Search among crystals of space group P3m1 for a set minimum direct gap

The search covers 10 crystals of space group P3m1, and ends when a candidate with a minimum direct gap of 1.4 eV, within 0.1 eV, is found. Each r2SCAN calculation is done in VASP. Before these calculations, the structures had been relaxed using PBE+D3(BJ).

The table below gives the known mean atomic mass of every candidate.

\begin{tabular}{lr}
\hline
candidate & mean atomic mass (u) \\
\hline
SiGe3C4 & 37 \\
GaIn3Se2S2 & 80 \\
Al4Se3S & 47 \\
Mo2TeS3 & 69 \\
ZrMoTeO8 & 40 \\
ZrAsBr & 82 \\
HfPtSe3S & 107 \\
Sn4Se3S5 & 73 \\
ZrPtSe2S2 & 85 \\
W4Se3S5 & 94 \\
\hline
\end{tabular}

In earlier results for crystals of space group P3m1, those with a higher mean atomic mass have mostly had a smaller minimum direct gap. This trend, which holds for crystals of space group P3m1, is used to guide the choice.

The first calculation, for Al4Se3S, gives a minimum direct gap of 2.7 eV. Since this lies above the target, the next candidate is GaIn3Se2S2, with a higher mean atomic mass of 80 u. It gives 0.9 eV. This is too low, so a crystal with a lower mean atomic mass is tried next: Mo2TeS3, whose mean atomic mass is 69 u. It gives 1.0 eV. The search ended without a match. Going by the results so far and the rule that guided the search, the wanted crystal should have a mean atomic mass between 47 u and 69 u, but none of the untried candidates falls within that range. The closest result was that of Mo2TeS3, at 1.0 eV.